This search goes through 11 crystals of space group P1 that contain oxygen to find one with a Young's modulus of 135.7 GPa, within 4.0 GPa. The Young's modulus is calculated for one candidate at a time, using SevenNet-0 in SevenNet. Earlier calculations give the formation energy for each candidate:

\begin{tabular}{lr}
\hline
candidate & formation energy (eV/atom) \\
\hline
TiSiGe2N4O2 & -1.1681 \\
ZrHf2Si3O12 & -3.0454 \\
Ge3Se4O2 & -0.6099 \\
SiGeSnO6 & -1.9531 \\
Na6Li2HfO6 & -1.8835 \\
ScAlGa6O12 & -2.1975 \\
Y2TaNbO8 & -3.1122 \\
Sc2AlGa4InO12 & -2.3686 \\
Ge3Se5O & -0.4112 \\
TiSi2GeN4O2 & -1.4269 \\
NaLi7HfO6 & -2.1603 \\
\hline
\end{tabular}

In earlier results for crystals of space group P1 that contain oxygen, the crystals with a lower Young's modulus were mostly the ones with a higher formation energy, so we use the formation energy to guide the search.

We start with Ge3Se4O2, which gives 31.4 GPa. That is too low. The next candidate, ScAlGa6O12, has a lower formation energy (-2.1975 eV/atom) and gives 135.1 GPa. With 135.1 GPa, ScAlGa6O12 is within range of 135.7 GPa. The search needed two runs.